On the biaxial strain in its plane required for a chosen minimum optical phonon frequency in AlCl3 (single layer)

At which biaxial strain in its plane does the minimum optical phonon frequency of AlCl3 (single layer) reach 114 cm⁻¹, within 1 cm⁻¹? Calculations with PBEsol in VASP 6.6.1 are used to find out. Results can be obtained at -2, -1, 0, +1 and +2 %, but not at intermediate settings.

The search begins at +1 %, which gives 106 cm⁻¹. The result lies below the target. To learn which way to move, a second run is made at +2 %. It gives 104 cm⁻¹. By a linear estimate from the two most recent runs, the target lies at about -3.0 %. At -2 %, the nearest available setting, the result is 114 cm⁻¹. The search ends here, after three runs. The result is within the tolerance.